This section describes a search among 10 crystals that contain aluminium for an effective hole mass of 0.620 mₑ, with a tolerance of 0.010 mₑ. Calculations are performed with PBEsol in Quantum ESPRESSO, one candidate at a time. The minimum direct gap of each candidate, known from earlier calculations, is listed below.

| candidate | minimum direct gap (eV) |
|---|---|
| LaYAl2S6 (R32) | 1.329 |
| Sc2AlGaN4 (Imm2) | 0.691 |
| ScAl2GaN4 (I-4) | 3.333 |
| Al6AsP5 (P-4m2) | 1.362 |
| GaAlN2 (Pmn2_1) | 2.887 |
| Al2Ga2AsP3 (Pm) | 1.273 |
| Al2CS (P3m1) | 2.201 |
| Al3InP4 (R3m) | 1.942 |
| AlCuS2 (I-42d) | 1.714 |
| Al4Cu2AsPSe4 (C222) | 0.770 |

For crystals that contain aluminium, it is known from earlier results that a larger minimum direct gap is mostly accompanied by a larger effective hole mass. This trend is used to select the next candidate.

The search starts with LaYAl2S6, which gives 0.446 mₑ.

A larger minimum direct gap is sought in the next candidate because the last result lies below the target. This leads to AlCuS2, with 1.714 eV, which gives 0.628 mₑ.

This is within the tolerance around the target of 0.620 mₑ, so this crystal is the one sought. The search is ended after two runs.